For CdS (wurtzite), we vary the biaxial strain in the (0001) plane until the minimum direct gap matches 0.947 eV within 0.008 eV. All runs use PBEsol in Quantum ESPRESSO 7.5. The available settings are limited to 0, +1.5, +3 and +4.5 %.

The first run, at 0 %, gives 1.094 eV. Since the first run starts from the edge of the range and gives too high a value, the search can only move one way. The run with +3 % follows and gives 0.999 eV. From a straight line through the two most recent runs, the target lies at roughly +4.6 %. At +4.5 %, the closest available setting, we find 0.943 eV. The search therefore ends after three runs, since the result falls within the tolerance.